## Selecting from crystals that contain selenium by density

This search covers 10 crystals that contain selenium. We seek a density of 4.861 g/cm³ within 0.100 g/cm³. Each candidate is calculated in turn with HSE06 in the unnamed code. For each candidate, the known mean atomic mass is given below.

| candidate | mean atomic mass (u) |
|---|---|
| PbSe (rock salt) | 143.1 |
| AlCd2AuSe4 (I-42m) | 95.6 |
| ScZnAsSe (R3m) | 66.1 |
| GaAgSe2 (I-42d) | 83.9 |
| SrCuSeF (P4/nmm) | 62.3 |
| ZnHg3Se4 (Cm) | 122.9 |
| Li2HgSiSe4 (I-42m) | 69.8 |
| SiSeS (P4/mbm) | 46.4 |
| InAgSe2 (I-42d) | 95.2 |
| AlAgSe2 (I-42d) | 73.2 |

This trend holds for crystals that contain selenium in earlier results: a higher mean atomic mass mostly means a higher density. It guides the next choice.

1. The first candidate is SiSeS. Its density comes out at 3.995 g/cm³.
2. Since this is too low, a crystal with a higher mean atomic mass is taken next: ScZnAsSe, with a mean atomic mass of 66.1 u, which gives 4.221 g/cm³.
3. A straight line gives about 121.9 u for the mean atomic mass. Among the remaining crystals, ZnHg3Se4 (122.9 u) is nearest. The result is 7.344 g/cm³.
4. A straight line through the last two results puts the target at a mean atomic mass of about 77.7 u. Of the remaining candidates, AlAgSe2 comes nearest, at 73.2 u. It gives 4.901 g/cm³.

It meets the target within the tolerance. The search ends after four runs.